Calculations with HSE06 in VASP 6.6.1 are used, one candidate at a time, to find which of 12 crystals that contain gallium has a band gap of 2.2 eV to within 0.2 eV. Relaxed structures were taken from a prior step with r2SCAN. Each candidate's mean atomic mass is known in advance, as the following table shows.

```
candidate,structure,mean atomic mass (u)
AlGaIn4N6,Cm,53.34
YSc4GaN6,Cm,35.21
Ga5BSb2N4,P3m1,54.91
Al2GaN3,Cmc2_1,27.62
ScGa2InO6,P-3m1,39.52
GaInAsN,Pmc2_1,68.37
Zn2GaCuTe4,I-42m,96.80
GaIn4Sb3As2,Cm,104.41
Ga2Se2S,Cm,65.89
Ga2Te5,I4/m,111.06
Al2Ga3In4BSb10,C2,97.54
GaIn2Bi2P,I-4m2,124.72
```

Within crystals that contain gallium, earlier results show that the band gap is mostly smaller where the mean atomic mass is higher. This tendency guides the selection.

The first candidate is Ga5BSb2N4, with a band gap of 0.0 eV.

With the value too low, Al2GaN3 follows, having a lower mean atomic mass of 27.62 u. It gives 4.8 eV.

A straight line through the last two results puts the target at a mean atomic mass of about 42.40 u. Of the candidates left, ScGa2InO6 comes nearest at 39.52 u, and it gives 3.9 eV.

Too high a result points to a higher mean atomic mass, and AlGaIn4N6, at 53.34 u, is calculated next, yielding 1.7 eV.

Taken together, the four runs narrow the expected mean atomic mass of the wanted crystal to the range between 39.52 u and 53.34 u, with 2.2 eV as the aim. None of the candidates not yet tried lies in that range, so the search stops here. The closest value obtained was 1.7 eV, for AlGaIn4N6.